Calculations with PBEsol in VASP determine at which biaxial strain in the (0001) plane the in-plane stress of CoNiPt2 (P3m1) reaches -8.8 GPa within 1.0 GPa. Calculations are available only at -3, -1.5, +1.5 and +3 %.

A first run at +1.5 % gives 6.3 GPa.

The current value is too high, and more stretching needs more tensile stress. Accordingly, -1.5 % is tried next and yields -8.1 GPa. This is within tolerance: -1.5 % gives -8.1 GPa, found in two runs.